Finding a target band gap among films that contain zinc

The task is to find which of 13 films that contain zinc has a band gap of 1.752 eV, within 0.100 eV. We calculate the band gap one candidate at a time with PBEsol in Quantum ESPRESSO. The table below lists the mean nearest-neighbour distance of each candidate from earlier calculations.

| candidate | crystal structure | film | mean nearest-neighbour distance (Å) |
|---|---|---|---|
| ZnHgSe2(11-20) | P3m1 | 8.3 Å | 2.4533 |
| TiZn(110) | CsCl type | 6.6 Å | 2.6607 |
| ZnCdHgSe3(11-20) | P3m1 | 4.2 Å | 2.4733 |
| ScZn3(0001) | P6_3/mmc | 8.6 Å | 2.6816 |
| MgZn3HgS5(11-20) | R3m | 3.9 Å | 2.2670 |
| Zn4HgS5(11-20) | R3m | 7.7 Å | 2.2906 |
| Zr4ZnPt(100) | C2/m | 21.7 Å | 2.8256 |
| MgZnO2(11-20) | R-3m | 6.0 Å | 1.9998 |
| Zn3W3S4O8(001) | – | 7 Å, S at the surface | 1.9402 |
| Mg3Zn2O5(100) | C2/m | 12.9 Å | 2.0097 |
| Ti3Zn2O8(0001) | R-3m | 4.7 Å | 1.9074 |
| ZnCd2Te3(110) | Cmc2_1 | 13.2 Å | 2.6679 |
| ZnCdO2(11-20) | P3m1 | 6.8 Å | 1.9647 |

For films that contain zinc, earlier results link a larger mean nearest-neighbour distance to a smaller band gap in most cases, and the search follows this trend.

The search begins with ZnCd2Te3(110). Its band gap comes out at 1.443 eV. That is too low, so the next candidate has a smaller mean nearest-neighbour distance: ZnCdHgSe3(11-20), at 2.4733 Å. It gives 1.698 eV. The target of 1.752 eV is met by ZnCdHgSe3(11-20) at 1.698 eV. The search takes two runs.